Among 12 crystals of space group I4/m, we look for an elastic constant C13 of 148 GPa, within 5 GPa. Calculations with SevenNet-l3i5 in SevenNet 0.13.0 test the candidates one after another. Below is the formation energy of each candidate, taken from earlier calculations.

| candidate | formation energy (eV/atom) |
|---|---|
| Ba2SnPbO6 | −1.9299 |
| Sr4CaO5 | −2.7574 |
| Co2NiPt12 | −0.0728 |
| V4CrN5 | −0.9295 |
| Zr5Se4 | −1.1809 |
| Nb4VN5 | −0.9285 |
| Hf5Se4 | −1.0143 |
| Ti5Se4 | −1.0923 |
| Ta4C5 | −0.2431 |
| Mg5TeS4 | −1.2400 |
| Zr4CrN5 | −1.3700 |
| Ba2HfPbO6 | −2.5450 |

For crystals of space group I4/m, earlier results help. When the formation energy is higher, the elastic constant C13 is mostly higher as well. The choice follows this trend. Candidate one is Sr4CaO5. Its calculated elastic constant C13 is 44 GPa. Below target, so the search turns to a higher formation energy. Zr4CrN5 has −1.3700 eV/atom and gives 129 GPa. A straight line through the last two results puts the target at a formation energy of about −1.0599 eV/atom. Of those left, Ti5Se4 comes nearest, at −1.0923 eV/atom. It gives 55 GPa. This goes against the rule of thumb. Ti5Se4 moved the result away from the target. Other factors matter besides formation energy. The search continues. Since the value is too low, we choose Co2NiPt12, which has a higher formation energy of −0.0728 eV/atom. The calculation yields 230 GPa. Linear estimate: formation energy near −0.5505 eV/atom. Of the remaining crystals, Ta4C5 is closest (−0.2431 eV/atom). The calculation gives 146 GPa. The result matches 148 GPa within the tolerance. The search among the crystals stops here.